# Searching crystals that contain antimony for a target density

The aim is to find, among 10 crystals that contain antimony, a crystal whose density comes to 4.47 g/cm³ within 0.10 g/cm³. The density of one candidate at a time is calculated with PBEsol+D3(BJ) in VASP 6.6.1. The table below gives the mean atomic mass of each candidate, which was already known before the search began.

\begin{tabular}{lr}
\hline
candidate & mean atomic mass (u) \\
\hline
Al3B3SbP2N3 (P31m) & 28.3 \\
Ga3SbP2 (P3m1) & 65.5 \\
AlInSbAs (R3m) & 84.6 \\
BiSbTe3 (C2/m) & 142.7 \\
Mg2SbN3 (Cmc2\_1) & 35.4 \\
InSb (wurtzite) & 118.3 \\
Al2In4Sb5P (P3m1) & 96.1 \\
AlBSbAs (Pmm2) & 58.6 \\
GaAlSb2 (P-4m2) & 85.1 \\
BiSbTe2Se (R3m) & 133.0 \\
\hline
\end{tabular}

Since earlier results for crystals that contain antimony show that those with a higher mean atomic mass mostly also have a higher density, the mean atomic mass served as a guide in choosing the next candidate.

A first calculation, for AlBSbAs, returns 4.85 g/cm³. That result is too high, so the next candidate is a crystal with a lower mean atomic mass: Mg2SbN3, whose mean atomic mass is 35.4 u. It gives 4.44 g/cm³. With this the search ended, since this crystal meets the target of 4.47 g/cm³, after two runs in total.